For ZrTiN2 (P4/mmm), the task is to find the biaxial strain in the (100) plane at which the Fermi velocity equals 6.979 ×10⁵ m/s to within 0.020 ×10⁵ m/s. The runs below are PBE calculations done in VASP 6.6.1. You may choose only among 0, +0.75, +1.5 and +2.25 %, since no other settings can be run.

The search begins with a run at 0 %, which gives 7.138 ×10⁵ m/s. The first run used a setting at one end of the range, and its value came out too high. Only settings on one side remain, so the next run uses +0.75 %. It gives 7.027 ×10⁵ m/s. The direction is right and the step too small. The next run, at +2.25 %, gives 6.808 ×10⁵ m/s. Since the results at +0.75 % and +2.25 % lie on either side of the target, we try +1.5 %, which lies between them. This gives 6.924 ×10⁵ m/s. The search ends without a match. Between +0.75 % and +1.5 % the result passes 6.979 ×10⁵ m/s, yet both values stay outside the tolerance. The best available choice is +0.75 %, which gives 7.027 ×10⁵ m/s. A linear estimate places the target at about +1.10 %.